The goal is a strain normal to the plane of 2.070 % for Hf2S3O (P2_1), give or take 0.200 %. The question is what biaxial strain in the (001) plane gets there. We use PBE calculations in GPAW 26.7.0 to find out. Runs were possible at a fixed set of settings only. These were -2.4, -1.2, +1.2 and +2.4 %.

At −1.2 %, the calculation gives 0.958 %. The search tries −2.4 % next and gets 1.956 %. The reason for this choice is simple. The value was too low, and a crystal that is stretched in a plane usually gets thinner across it. That meets the target of 2.070 %, so the search is over.